Search among crystals that contain zinc for a crystal with a specified band gap

We searched 12 crystals that contain zinc for a crystal whose band gap equals 2.13 eV to within 0.10 eV, calculating one candidate at a time with PBE in CP2K. Before the properties were calculated, each structure had been relaxed at the PBEsol level.

The following table gives the mean atomic mass of each candidate, which was available beforehand.

| candidate | structure | mean atomic mass (u) |
|---|---|---|
| TiZn2Pd | P4/mmm | 71.3 |
| Mg3Zn2O5 | R-3m | 28.4 |
| Cs4ZnCl6 | Im-3m | 73.6 |
| Zn5SnS6 | P3m1 | 53.2 |
| MnZnAs | P4/nmm | 65.1 |
| Zn2InAgSe4 | I-42m | 83.7 |
| ZnRh2O4 | spinel | 47.9 |
| Y2Zn2AuPt | P4mm | 116.8 |
| Mg4ZnO5 | R-3m | 24.3 |
| MgZn5O6 | R3 | 37.3 |
| Sc2Zn2AlInO8 | Cm | 35.0 |
| TiZnCu2S4 | I-42m | 46.1 |

Earlier results for crystals that contain zinc showed that those with a higher mean atomic mass mostly had a smaller band gap. This guided the choice of candidates.

The first candidate was MnZnAs, for which the band gap came out as 0.00 eV. The value was below the target. A crystal with a lower mean atomic mass, Mg4ZnO5 at 24.3 u, was calculated next and yielded 3.40 eV. A straight line through the last two results placed the target at a mean atomic mass of about 39.5 u. Of the remaining candidates, MgZn5O6 came closest (37.3 u) and gave 1.14 eV. A linear estimate from the two most recent results put the target near a mean atomic mass of 31.6 u. The closest remaining candidate was Mg3Zn2O5, with 28.4 u, which yielded 2.83 eV. Fitting a straight line to the last two points gave a mean atomic mass of roughly 32.1 u for the target. The candidate nearest to this, Sc2Zn2AlInO8 (35.0 u), gave 2.07 eV. This value agreed with the target of 2.13 eV within the tolerance, and the crystal was taken as the one sought.